We want the share of In replaced by Ga at which InN (zinc blende) has a volume per atom of 15.1 Å³, with a tolerance of 0.2 Å³. Each run is a PBEsol calculation in VASP 6.6.1. Only the following settings can be used in a run: 0, 25, 50, 75 and 100 %.

Run 1 is at 50 % and gives 13.3 Å³. Too low. A single run does not say which way to change the setting, so the next run is at 75 %. It gives 12.3 Å³. The linear estimate from the last two runs is about 5 %. At 0 %, the nearest available setting, the result is 15.5 Å³. The target is between what 0 % and 50 % give. The next setting, 25 %, lies between them and gives 14.4 Å³. The target of 15.1 Å³ lies between the results of 0 % and 25 %. These two settings are neighbours, so there is nothing left to try between them, and neither result is within the tolerance. The closer result belongs to 0 %, at 15.5 Å³. By linear interpolation, the target would be reached at about 9 %.

For reference, the runs described so far are given below in the order of calculation.

```
share replaced (%),volume per atom (Å³)
50,13.3
75,12.3
0,15.5
25,14.4
```